## A target transverse speed of sound among crystals of three elements

Among 10 crystals of three elements, we look for one with a transverse speed of sound of 2.58 km/s ± 0.07 km/s. Candidates are calculated one by one with MACE-MPA-0 in MACE.

The table lists the known mean atomic mass of each candidate.

| candidate | structure | mean atomic mass (u) |
|---|---|---|
| Zr3MoN4 | P-6m2 | 53 |
| PtRuW6 | P4/mmm | 175 |
| NbIr2Mo5 | P-4m2 | 120 |
| CuAu3Sn4 | C2/m | 141 |
| NbReW | Cmme | 154 |
| TiTaN2 | R-3m | 64 |
| TiTaW2 | P4/mmm | 149 |
| MgZn2Se3 | P3m1 | 65 |
| Hf2TeS3 | Ima2 | 97 |
| ErNi4Ag | F-43m | 85 |

In earlier results for crystals of three elements, mean atomic masses and transverse speeds of sound mostly move in opposite directions. A higher mean atomic mass thus suggests a lower transverse speed of sound.

First candidate: TiTaN2, with 3.09 km/s.

The result is above the target. A higher mean atomic mass is needed, so Hf2TeS3 (97 u) comes next and gives 1.87 km/s.

Linear estimate from the last two results: mean atomic mass about 78 u. The nearest remaining candidate, ErNi4Ag at 85 u, gives 2.53 km/s.

The search is over: this is the crystal sought. Total: three runs.